For CuPd (CsCl type), we searched for the biaxial strain in the (111) plane yielding a Fermi velocity of 3.105 ×10⁵ m/s within 0.005 ×10⁵ m/s, with each run calculated at the LDA level in VASP. Runs can be carried out only at -1.5, -1, -0.5 and 0 %, with no intermediate settings.

A first calculation at 0 % gives a value of 3.095 ×10⁵ m/s. With the first run placed at one end of the range of settings and its result too low, all remaining candidates lie on a single side. Among them, -1 % comes next, and it gives 3.162 ×10⁵ m/s. Since the target falls between the values at -1 % and 0 %, we chose -0.5 %, which lies in between, and obtained 3.118 ×10⁵ m/s. Neither -0.5 % nor 0 %, which are adjacent among the available settings, brings the result within the tolerance, even though the target of 3.105 ×10⁵ m/s lies between their results. The closest is 0 %, with 3.095 ×10⁵ m/s. On a straight line between the two results, the target would be reached at about -0.22 %.